Which biaxial strain in the (010) plane gives Ga4As3P (Pc) the density we want

What biaxial strain in the (010) plane puts the density of Ga4As3P (Pc) at 4.832 g/cm³? Within 0.010 g/cm³ is good enough. We try settings one by one with PBEsol in VASP. The choices are 0, +1, +2 and +3 %. Those are the only settings we can run.

Let's begin at 0 %. We get 5.047 g/cm³. Right now we are too high. Here is the physics: stretching a crystal usually lowers its density. That points to +1 %. The result is 4.974 g/cm³. Draw a straight line through the last two runs. It hits the target at about +2.9 %. The nearest setting we can use is +3 %. There we get 4.826 g/cm³. Close enough to 4.832 g/cm³. We can stop.